For CdCl2 (single layer), the biaxial strain in its plane is varied until the minimum direct gap reaches 4.69 eV, within 0.01 eV. Each value comes from r2SCAN in GPAW. The calculations can be run at -1, 0, +1 and +2 % and at no other settings.

At 0 %, the calculation gives 4.67 eV.

Too low, but one run alone gives no direction. A second run at -1 % gives 4.69 eV. The run at -1 % gives 4.69 eV, which meets the target of 4.69 eV. In total this needed two runs.